Wanted is the share of Sr replaced by Mg at which the longitudinal speed of sound of SrO (rock salt) comes to 7.478 km/s, give or take 0.200 km/s. The answer comes from calculations with PBEsol in Quantum ESPRESSO. Results can be obtained at 0, 25, 50 and 75 % only.

The search begins at 25 %, which gives 6.309 km/s. This is below the target. To learn which way to go, a second run is made at 0 %. It gives 5.829 km/s. A linear estimate from the last two runs puts the target at about 86 %. The closest setting on offer is 75 %. It gives 7.921 km/s. By a straight line through the last two results, the target lies at about 59 %. The nearest setting available is 50 %. There the result is 6.968 km/s. The settings 50 % and 75 % are neighbours. The target 7.478 km/s lies between their results. Neither result is within the tolerance. The closest is 75 %, with 7.921 km/s. A straight line between the two results reaches 7.478 km/s at about 63 %.